Search for a target lattice parameter a among crystals of space group P3m1

The question was which of 15 crystals of space group P3m1 had a lattice parameter a of 3.22 Å, within 0.04 Å. I calculated the lattice parameter a for one candidate at a time with PBE+D3 in VASP.

Here is the mean atomic mass for each candidate, which was known beforehand.

```
candidate   mean atomic mass (u)
AlBP2                       24.9
AlGaAsN                     46.4
Ga4TeSe2S                   74.6
GaIn3Te4                   115.6
Ga2PN                       46.1
GaCuO2                      41.3
Zn2SeS                      60.4
In4TeSe2S                   97.1
In3SbAsP                    95.4
CaLiGaAs2                   53.3
MgGeN2                      31.2
Al4Te2SeS                   59.3
Mg3Cd3Se5S                  69.8
Ga2SbN                      68.8
In4Te2SeS                  103.2
```

I relied on a trend seen in earlier results for crystals of space group P3m1: a higher mean atomic mass mostly came with a larger lattice parameter a. I started with In3SbAsP, which gave 4.39 Å. Too high, so I moved to a lower mean atomic mass and tried MgGeN2, whose mean atomic mass is 31.2 u. The result was 3.22 Å. With this crystal inside the tolerance, the search was complete after two runs.